Setting the effective electron mass of LaAlO3 (R-3c) by adjusting the biaxial strain in the (0001) plane

This page records a search for the biaxial strain in the (0001) plane at which the effective electron mass of LaAlO3 (R-3c) comes to 1.1 mₑ, with a tolerance of 0.1 mₑ. All runs use LDA in VASP 6.6.1. The set of possible runs is fixed: 0, +1, +2 and +3 %.

We start at 0 %, which gives 0.7 mₑ. The first run used the setting at one end of the range, and its value came out too low. That leaves only the settings on one side, so +2 % is tried next. It gives 0.9 mₑ. The direction was right but the step too short. A run further on, at +3 %, gives 1.1 mₑ. That is within the tolerance, and the search is complete.